**Setting the minimum direct gap of CdTe (wurtzite) through the thickness of a film with (11-20) faces**

For CdTe (wurtzite), a minimum direct gap of 2.213 eV is wanted, within 0.040 eV. The thickness of a film with (11-20) faces that gives it is found from PBE calculations in GPAW 26.7.0. Runs are possible only at 4.7, 7, 9.4 and 11.7 Å.

The first run is made at 7 Å. It gives 1.754 eV. This is too low. From one run, the direction is not known. So a second run is made at 11.7 Å. It gives 1.403 eV. The last change moved away from the target. So 4.7 Å is tried instead. The result is 2.201 eV. This is within the tolerance, and the search ends.